At what strain along [010] under uniaxial stress does the band gap of ZnSiO3 (Imm2) reach 2.47 eV within 0.01 eV? Runs with PBE in GPAW settle this. Calculations are available only at -3, -2, -1 and 0 %, so the answer must be chosen from these settings.

A first calculation at 0 % yields 2.31 eV. The value from the first run, made at a limiting setting, falls below the target. The search therefore continues on the only side left, where −2 % gives 2.47 eV. With this result inside the tolerance, the search stops.